# Picking out a crystal of wanted elastic constant C12 from crystals of four elements

Target: an elastic constant C12 of 44 GPa, within 3 GPa, from a pool of 8 crystals of four elements. Each run covers one candidate, using MACE-MPA-0+D3(BJ) in MACE 0.3.16.

Below, each candidate is listed with its mean nearest-neighbour distance from earlier calculations.

| candidate | mean nearest-neighbour distance (Å) |
|---|---|
| LaScAl2O6 (P-3m1) | 1.9338 |
| CdAg2SiTe4 (I-42m) | 2.6335 |
| AlGaIn3As5 (R3m) | 2.5294 |
| BaTaSbO6 (F-43m) | 2.0908 |
| Zn2Be3Cd2Se7 (R3m) | 2.3320 |
| Rb2LiFeF6 (P-3m1) | 2.1884 |
| KTiCuN2 (P-4m2) | 2.1654 |
| Al3GaIn2N6 (P31m) | 1.9352 |

Among crystals of four elements, a larger mean nearest-neighbour distance has mostly gone with a lower elastic constant C12 in earlier results, and the search uses this as a guide.

Starting from BaTaSbO6, the calculated elastic constant C12 is 81 GPa. With the result too high, we turn to Zn2Be3Cd2Se7, which has a larger mean nearest-neighbour distance (2.3320 Å). Result: 45 GPa. The search is therefore over: this crystal meets 44 GPa.